**Finding the share of S replaced by Te that gives In2SeS (single layer) the lattice parameter a we want**

Our task is to find the share of S replaced by Te at which In2SeS (single layer) has a lattice parameter a of 4.01 Å, within 0.01 Å. We shall do this by running PBE calculations in GPAW. Runs are possible at 0, 25, 50, 75 and 100 %, and at no other settings in between or beyond these.

A first run at 100 % returns 4.22 Å.
Our first run sat at one end of the range of settings, and the value it gave was too high. The only way forward is towards the other end, so we try 75 % next and obtain 4.16 Å.
That step was in the right direction but fell short, so we continue to 50 %, which gives 4.10 Å.
The last step went the right way but not far enough, so we go further, to 25 %. This gives 4.04 Å.
The direction was right and the step too small, so we try 0 % next. It gives 3.99 Å.
So no available setting is close enough. The target of 4.01 Å lies between the results of the neighbouring settings 0 % and 25 %, both outside the tolerance. We report 0 % as the closest, with 3.99 Å, and note that a straight line between the two results reaches the target at about 10 %.